Which of 11 crystals of space group Fm-3m has a minimum direct gap of 3.53 eV, within 0.20 eV? To find out, the minimum direct gap is calculated with HSE06 in VASP for one candidate at a time. The atomic positions and cell shapes had already been relaxed with PBE before the present calculations. The known values of the mean atomic mass for all candidates are collected in the table below.

```
candidate   mean atomic mass (u)
Ba2NbBiO6                     67
Cs2RbGaF6                     53
K2CuBiBr6                     83
Cs2SiF6                       45
K2PtCl6                       54
Sr2TiSnO6                     44
Ba2ZrPbO6                     67
Rb2TeCl6                      57
K2CuBiI6                     111
K2CuBiCl6                     56
Cs2CuAsCl6                    62
```

Among crystals of space group Fm-3m, a higher mean atomic mass mostly goes with a smaller minimum direct gap, as earlier results show. This tells us which candidates to try first.

1. Our first calculation is for Cs2RbGaF6, and the result is 8.03 eV.
2. We are above the target, so a crystal with a higher mean atomic mass comes next. For K2CuBiI6, with 111 u, the value is 1.98 eV.
3. Too low. Following the rule of thumb, we move to a lower mean atomic mass and calculate Ba2NbBiO6 (67 u), which gives 3.27 eV.
4. From a straight line through the two latest results, the target should be near a mean atomic mass of 58 u. The nearest candidate left is Rb2TeCl6, at 57 u, with a result of 3.69 eV.

This is close enough to the target of 3.53 eV, so this is the crystal we set out to find.